The question is at which biaxial strain in the (010) plane the Fermi velocity of MnFe3 (Pmm2) reaches 3.04 ×10⁵ m/s, within 0.01 ×10⁵ m/s. This is answered by calculations with r2SCAN in VASP 6.6.1. The available settings are limited to -1.6, -0.8, 0, +0.8 and +1.6 %.

Starting at -0.8 %, the result is 3.15 ×10⁵ m/s. Because the value lies above the target and the direction is unknown after one run, a run at +0.8 % followed. It gives 3.08 ×10⁵ m/s. The linear estimate based on the last two points is about +1.71 %. Since +1.6 % is the nearest setting that can be used, it was run next and yields 3.04 ×10⁵ m/s. That lies within the tolerance, and no further runs were needed.